Using VASP with LDA, several runs were made to find the biaxial strain in the (001) plane at which Fe2CoNi (Pmmm) has a density of 9.51 g/cm³, allowing a difference of 0.03 g/cm³. It should be kept in mind that runs are possible only at -2, -1, 0, +1 and +2 %.

At +1 %, the first calculation gives 9.36 g/cm³. At this stage the value is too low. Since stretching a crystal usually lowers its density, the search moved to −1 %, and the calculation there gave 9.63 g/cm³. Drawing a straight line through the last two results puts the target at about −0.1 %. The closest available setting is 0 %, and there the value is 9.50 g/cm³. This meets the target of 9.51 g/cm³ within the tolerance, and the search ends.